### Candidate selection for a required band gap among crystals that contain indium

Which of 11 crystals that contain indium has a band gap of 1.92 eV, within 0.06 eV? Candidates are calculated one by one, using r2SCAN in VASP 6.6.1. Values of formation energy from earlier calculations are available for all candidates and are given here.

| candidate | structure | formation energy (eV/atom) |
|---|---|---|
| Li2InCu | Heusler | −0.1432 |
| Sc4InN5 | R-3m | −1.7466 |
| InCuAgAu | F-43m | −0.0211 |
| LiInC | half-Heusler | 0.2849 |
| AlGaIn2Sb4 | P-4m2 | −0.2285 |
| In2SeS | Pmn2_1 | −0.6664 |
| In6As5P | Cm | −0.3856 |
| InP3 | R-3m | −0.1414 |
| Ba4Y2ScInSe10 | Cm | −2.0779 |
| Al2Ga2InP5 | R3m | −0.5565 |
| Ga3InAsN3 | Amm2 | −0.3025 |

Past results for crystals that contain indium suggest that a higher formation energy mostly means a smaller band gap, and this is used to guide the search.

First candidate: Sc4InN5, giving a band gap of 0.85 eV. This is below the target, so a crystal with a lower formation energy was chosen next: Ba4Y2ScInSe10, whose formation energy is −2.0779 eV/atom. It gives 1.89 eV. This crystal fits the target, and the search stops here.